It was to be found which of 11 crystals of space group P-3m1 that contain oxygen reaches a density of 4.7 g/cm³, within 0.1 g/cm³. For this, the candidates were calculated one at a time with SevenNet-l3i5+D3(BJ), using SevenNet 0.13.0. The candidates are listed below together with their mean atomic mass, known from before.

```
candidate     mean atomic mass (u)
ScAl2GaO6                    26.46
GaInCu2O4                    46.95
AlGaCu2O4                    35.97
LaScAl2O6                    33.38
ScAl2InO6                    30.97
Sc2O3                        27.58
Sr5Ta2Nb2O15                 51.07
ScGaCu2O4                    38.22
Lu2O3                        79.59
LuScAl2O6                    36.99
ZnAl2SnO6                    33.40
```

The candidates were chosen with the help of earlier results for crystals of space group P-3m1 that contain oxygen, in which a higher mean atomic mass mostly goes together with a higher density.

A value of 5.7 g/cm³ was obtained for AlGaCu2O4, the first candidate.

Too high a result was obtained, and the next candidate, Sc2O3, was picked for its lower mean atomic mass of 27.58 u. Its result is 4.1 g/cm³.

By a linear estimate through the last two results, the target lies at a mean atomic mass of about 30.73 u. Among the remaining candidates, ScAl2InO6 is closest, at 30.97 u, and gave 4.8 g/cm³.

This crystal is therefore the one that was looked for, and the search was ended there.